The goal is to find, among 12 gold-doped crystals, a crystal whose substitution energy is 1.15 eV to within 0.09 eV. The substitution energy was computed with MACE-MPA-0 in MACE 0.3.16, candidate by candidate.

The table below lists the distance to the site's neighbours of each candidate, as known from earlier calculations.

| candidate | crystal structure | defect | mean distance to neighbours (Å) |
|---|---|---|---|
| BeTeO4 | I-4 | Au-doped, cell of 30 atoms | 2.04 |
| Pd2Si | antifluorite | Au-doped, cell of 24 atoms | 2.53 |
| CdSe | zinc blende | Au-doped, cell of 32 atoms | 2.65 |
| MgZn6Te2Se5 | R3m | Au-doped, cell of 42 atoms | 2.71 |
| ZnCuAgSnTe4 | I-4 | Au-doped, cell of 40 atoms | 2.75 |
| Th3Tl5 | Cmcm | Au-doped, cell of 32 atoms | 3.26 |
| TaAl3 | Cu3Au type | Au-doped, cell of 32 atoms | 2.86 |
| AlCu3Pt4 | I4/mmm | Au-doped, cell of 32 atoms | 2.74 |
| TiAl4Cu | I4/mmm | Au-doped, cell of 24 atoms | 2.73 |
| InCuSe2 | I-42d | Au-doped, cell of 32 atoms | 2.61 |
| SrCu2As2 | I4/mmm | Au-doped, cell of 25 atoms | 2.64 |
| Al3NiPtRh | Amm2 | Au-doped, cell of 24 atoms | 2.69 |

What helps here is that, in earlier results for gold-doped crystals, a larger distance to the site's neighbours has mostly come with a lower substitution energy. So the distance to the site's neighbours can guide which one to check. The first candidate is Au-doped AlCu3Pt4, and its substitution energy comes out at 0.48 eV. Since the result is below the target, I picked a crystal with a smaller distance to the site's neighbours, Au-doped SrCu2As2 with 2.64 Å, and got 0.12 eV. Au-doped SrCu2As2 went in the opposite direction to what the distance to the site's neighbours suggested, so the distance to the site's neighbours is only a rough guide. Since the result is below the target, I picked a crystal with a smaller distance to the site's neighbours, Au-doped Pd2Si with 2.53 Å, and got 1.09 eV. This one meets the target of 1.15 eV, so the search ends here after three runs.